We look for a crystal among 9 point defects in crystals that contain magnesium whose maximum gap near the Fermi level is 3.5 eV, to within 0.1 eV. Each candidate is calculated in turn, using PBE in GPAW 26.7.0.

Earlier calculations give the change in volume per atom for every candidate. The following table lists them.

```json
[
  {"candidate": "MgZn2HgSe4", "crystal structure": "Pmm2", "defect": "Cl-doped, cell of 32 atoms", "change in volume (%)": 1.6},
  {"candidate": "Mg3ZnO4", "crystal structure": "Pm-3m", "defect": "Ag-doped, cell of 32 atoms", "change in volume (%)": 2.3},
  {"candidate": "MgO", "crystal structure": "rock salt", "defect": "12.5% F", "change in volume (%)": 6.4},
  {"candidate": "Mg6Te5Se", "crystal structure": "P3m1", "defect": "20% Bi", "change in volume (%)": 1.1},
  {"candidate": "MgZn3Te4", "crystal structure": "P-43m", "defect": "16.7% Ga", "change in volume (%)": 2.6},
  {"candidate": "MgZnW2O8", "crystal structure": "P2", "defect": "Cl-doped, cell of 24 atoms", "change in volume (%)": 5.9},
  {"candidate": "MgZnSe2", "crystal structure": "R-3m", "defect": "In-doped, cell of 28 atoms", "change in volume (%)": 2.3},
  {"candidate": "Mg2Zn2TeSe3", "crystal structure": "Fmm2", "defect": "25% Ga", "change in volume (%)": 2.6},
  {"candidate": "MgZnO2", "crystal structure": "P4/mmm", "defect": "Bi-doped, +3% biaxial strain in the (001) plane, cell of 32 atoms", "change in volume (%)": 4.4}
]
```

Earlier results for point defects in crystals that contain magnesium show that those with a larger change in volume per atom mostly have a larger maximum gap near the Fermi level. This trend guides the choice of candidates.

1. The search begins with MgZn3Te4 with 16.7% Ga, which gives a maximum gap near the Fermi level of 0.5 eV.
2. This is too low. A crystal with a larger change in volume per atom is next: Cl-doped MgZnW2O8, with 5.9 %. It gives 2.5 eV.
3. The target is higher than this result. A candidate with a larger change in volume per atom is therefore chosen. MgO with 12.5% F, at 6.4 %, gives 3.5 eV.

This crystal meets the requirement. The search ends after three runs.